Screening crystals that contain scandium by formation energy

Which of 10 crystals that contain scandium has a formation energy of −3.18 eV/atom, within 0.10 eV/atom? I worked through them one at a time with PBEsol calculations in CP2K 2026.2.

I collected the mean nearest-neighbour distance of the candidates from earlier calculations in this table:

| candidate | structure | mean nearest-neighbour distance (Å) |
|---|---|---|
| ScB3N4 | P-43m | 1.69 |
| ScGaO3 | R-3c | 1.98 |
| Sc2InN3 | C2/m | 2.23 |
| ScCu2Si2 | I4/mmm | 2.42 |
| ScAl2InS6 | R3 | 2.45 |
| LuScNb2O8 | P2 | 1.95 |
| ScInO3 | P3m1 | 2.12 |
| ScGe | Cmcm | 2.69 |
| ScInHgC2 | P-4m2 | 2.37 |
| YScNb2O8 | I-4 | 1.94 |

In earlier results for crystals that contain scandium, the ones with a larger mean nearest-neighbour distance mostly had a higher formation energy, which is what I used here.

For ScGaO3, my first candidate, the formation energy is −2.60 eV/atom. With the value too high, the next candidate is YScNb2O8, with a smaller mean nearest-neighbour distance (1.94 Å). It yields −3.18 eV/atom. So this is the crystal I was looking for.